At which pressure does the mean nearest-neighbour distance of Hf4Mo2BN (P-3m1) come to 2.377 Å, within a tolerance of 0.003 Å? This is established through calculations with PET-OMAD-S using UPET. Results can be obtained at 0, 4, 8 and 16 GPa, and at no other settings.

The first run, at 0 GPa, gives 2.440 Å. The result so far is too high. The relation that pressure usually brings the atoms closer together determines the side on which the search continues, and the calculation at 4 GPa yields 2.423 Å. A linear estimate based on the last two results places the target near 14.8 GPa. The run is therefore made at 16 GPa, the closest available setting, and yields 2.377 Å. The result is therefore close enough to the target of 2.377 Å, and the search ends after three runs.